Our goal is a crystal with a maximum zone-centre phonon frequency without LO shift of 2062.72 cm⁻¹, within 20.00 cm⁻¹, chosen from 12 crystals of space group R3m. The calculations use SevenNet-l3i5+D3(BJ) in SevenNet, and we run them for one candidate at a time. Earlier calculations give us the mean nearest-neighbour distance of every candidate. These values are collected in the following table.

| candidate | mean nearest-neighbour distance (Å) |
|---|---|
| MgZnSe2 | 2.48 |
| Cs2PbI3Cl3 | 3.00 |
| SeCO | 1.35 |
| GaInS2 | 2.43 |
| Al2AsP | 2.38 |
| BaMgTeSe | 2.97 |
| GaInTe2 | 2.70 |
| GaInSe2 | 2.56 |
| Sb2Te2S | 2.91 |
| YAgI2F2 | 2.52 |
| Zn3AlGaO6 | 1.95 |
| BaMgTi2O6 | 1.97 |

When we choose among the candidates, a pattern from earlier results helps. In crystals of space group R3m, those with a larger mean nearest-neighbour distance mostly have a lower maximum zone-centre phonon frequency without LO shift.

First we take Al2AsP, for which the maximum zone-centre phonon frequency without LO shift is 420.98 cm⁻¹. Since the value is too low, a crystal with a smaller mean nearest-neighbour distance is chosen next. This is SeCO, with 1.35 Å, and it gives 2068.37 cm⁻¹. Because this result is within the tolerance, this crystal is the one we were looking for.